The question is which of 8 single layers that contain oxygen has an electron affinity of 4.21 eV, within 0.09 eV. I calculated the electron affinity for one candidate at a time, with PBE0@PBE in GPAW 26.7.0. Before these calculations, the structures were relaxed with r2SCAN.

The band gap of every candidate is already known from earlier calculations. I have listed them below.

```json
[
  {"candidate": "CdMoTeO6", "band gap (eV)": 5.4},
  {"candidate": "ZnMoTeO6", "band gap (eV)": 5.2},
  {"candidate": "CdMoSeO6", "band gap (eV)": 5.8},
  {"candidate": "BiBrO", "band gap (eV)": 4.1},
  {"candidate": "HfGeO3", "band gap (eV)": 4.8},
  {"candidate": "HfSnO3", "band gap (eV)": 5.4},
  {"candidate": "SbBrO", "band gap (eV)": 3.3},
  {"candidate": "BiSbBr2O2", "band gap (eV)": 3.3}
]
```

I went by a trend seen in earlier results for single layers that contain oxygen. Those with a larger band gap mostly have a smaller electron affinity.

The first candidate is HfGeO3. Its electron affinity comes out as 2.08 eV.

The value is too low. Next came SbBrO, with a smaller band gap of 3.3 eV. That gives 4.40 eV.

The value is too high. Next came BiBrO, with a larger band gap of 4.1 eV. That gives 4.27 eV.

So this is the crystal that meets 4.21 eV.